The task is to find the share of Te replaced by Se that brings the band gap of WMoTe4 (single layer) to 1.876 eV, within 0.020 eV, using HSE06@PBE in GPAW. These calculations start from structures relaxed earlier with another method, namely PBEsol. Before guessing, remember that the setting can only be 0, 37.5, 50, 75 and 100 %, because those are the runs we are able to do.

Our first run is at 50 %, and it returns 1.773 eV. Too low, then. With a single point there's no telling which direction helps, so we try 75 % and get 1.880 eV. That is within the tolerance, so we stop. If we interpolate between the runs, we'd hit exactly 1.876 eV at roughly 74.1 %.